Calculations with MS2 in GPAW 26.7.0 were made, one candidate at a time, to find which of 16 crystals that contain zinc reached a band gap of 1.32 eV, within 0.10 eV. The crystal structures had been relaxed with r2SCAN before these calculations were made. Each candidate's mean atomic mass was available in advance and is shown in the table below.

```
candidate  structure  mean atomic mass (u)
Zn3GaN4        P-43m                  40.2
ZnRh2O4       spinel                  47.9
ZnCdRh4O8      F-43m                  51.2
SrZn2Sb2       P-3m1                  92.4
LiZn2Rh      Heusler                  60.2
Zn2TeS            Cm                  72.6
K4ZnAsP          R3m                  46.8
Zn4Se3S           Cm                  66.3
CaZn2O3        I-4m2                  36.5
ZnCdC2O6         R-3                  29.8
SrZn2P2        P-3m1                  56.1
MgZnO2         P-6m2                  30.4
CdZnS2          P3m1                  60.5
NaZnF3          Pnma                  29.1
ZnAg2SnS4      I-42m                  66.0
ZnGaCuSe3         Cm                  72.6
```

In selecting candidates, I relied on the trend found earlier for crystals that contain zinc: those with a higher mean atomic mass mostly showed a smaller band gap. Starting with ZnGaCuSe3, the band gap was found to be 0.30 eV. The result was too low. A candidate with a lower mean atomic mass was therefore chosen, SrZn2P2 at 56.1 u, and it gave 1.06 eV. The last two results, joined by a straight line, pointed to a mean atomic mass of about 50.5 u. The nearest remaining candidate, ZnCdRh4O8 with 51.2 u, gave 1.34 eV. It was thus the crystal the search had aimed at, and no further candidates were examined.